# TiPtGe (half-Heusler): reaching a set density by adjusting biaxial strain in the (111) plane

For TiPtGe (half-Heusler), I want to know at which biaxial strain in the (111) plane the density equals 9.978 g/cm³ to within 0.010 g/cm³. I run the unnamed code with PBEsol at a series of settings to find out. My runs are restricted to -1, -0.5, 0, +0.5 and +1 %.

My first calculation was at 0 %. The result is 10.104 g/cm³. The value so far was too high. Since stretching a crystal usually lowers its density, I moved to +0.5 %, on the side this points to, and obtained 10.043 g/cm³. A straight line through the last two runs reaches the target at about +1.03 %. The nearest available setting is +1 %, which gives 9.982 g/cm³. This meets the target within the tolerance, so I concluded the search after three runs.